### Screening crystals of space group P2/m by maximum zone-centre phonon frequency without LO shift

This entry identifies which of 8 crystals of space group P2/m has a maximum zone-centre phonon frequency without LO shift of 231 cm⁻¹, within 20 cm⁻¹. It calculates the maximum zone-centre phonon frequency without LO shift for one candidate at a time with MACE-MPA-0 in MACE 0.3.16.

Earlier calculations provide the mean nearest-neighbour distance of every candidate. The table shows these values.

```
candidate     mean nearest-neighbour distance (Å)
ScInCu2O4                                   1.931
Al3In3Ni4                                   2.471
MnFe2Ni                                     2.519
CaEuMn4P4                                   2.362
ZrHfNb2O8                                   2.186
MnNiPdPt                                    2.678
InAg7O4                                     2.109
Y2Sc2AlInSb6                                2.992
```

Earlier results for crystals of space group P2/m show that those with a larger mean nearest-neighbour distance mostly have a lower maximum zone-centre phonon frequency without LO shift. This guides the choice of candidates.

The search starts with ZrHfNb2O8, whose maximum zone-centre phonon frequency without LO shift comes out at 621 cm⁻¹. Too high. A candidate with a larger mean nearest-neighbour distance follows, namely Y2Sc2AlInSb6 at 2.992 Å, and yields 183 cm⁻¹. That is too low, so the next candidate has a smaller mean nearest-neighbour distance: MnNiPdPt, with a mean nearest-neighbour distance of 2.678 Å. It gives 236 cm⁻¹. This crystal is the one the search looks for, so the search stops here.